Aim: find which of 11 point defects in crystals that contain zinc reaches a maximum gap near the Fermi level of 1.3 eV, give or take 0.1 eV. Method PBEsol, program GPAW 26.7.0, one crystal at a time.

Table of change in volume per atom for the candidates, taken from earlier calculations:

```
candidate,crystal structure,defect,change in volume (%)
ZnGeN2,R-3m,"In-doped, cell of 28 atoms",3.3
K6ZnS4,P6_3mc,6.25% As,1.2
LiZnP,half-Heusler,"Mg-doped, cell of 48 atoms",1.1
ZnS,R3m,"P-doped, −1% biaxial strain in the (111) plane, cell of 32 atoms",0.1
MgZnCdS3,P3m1,"Br-doped, cell of 24 atoms",2.4
ZnCdGe2P4,I-4,"In-doped, cell of 32 atoms",1.1
Zn3CdTe2S2,Cmm2,"8.33% Ga, −2% biaxial strain in the (010) plane",0.3
ZnTe,zinc blende,"P-doped, cell of 32 atoms",-2.4
ZnCdSeS,Pmm2,"Cl-doped, cell of 32 atoms",2.2
Zn2Cd2SeS3,P3m1,"Al-doped, cell of 32 atoms",-0.1
Cu2ZnSnSe4,I-4,"Cd-doped, +2.4% biaxial strain in the (001) plane, cell of 32 atoms",2.0
```

Earlier results for point defects in crystals that contain zinc show that those with a larger change in volume per atom mostly have a smaller maximum gap near the Fermi level. I use this to choose the next candidate.

The first crystal I calculate is Zn3CdTe2S2 with 8.33% Ga, with a maximum gap near the Fermi level of 0.4 eV.

Since the value is too low, I pick P-doped ZnTe, whose change in volume per atom is smaller at -2.4 %. Result: 1.3 eV.

That is the one. I stop here.